The aim is to find the biaxial strain in the (001) plane at which YIn4N5 (I4/m) has a minimum direct gap of 0.639 eV, within 0.020 eV. Each run is an LDA calculation in SIESTA 5.4.2. Before these calculations, all structures were relaxed with r2SCAN. Runs are possible at -1.5, -0.75, 0, +0.75 and +1.5 % only.

A first calculation at 0 % yields 0.731 eV. The value is too high, and a single point gives no direction. A second run at +1.5 % gives 0.518 eV. A linear estimate from the last two runs puts the target near +0.65 %. The next run is at +0.75 %, the closest setting available, and gives 0.625 eV. That meets the target of 0.639 eV. Search complete.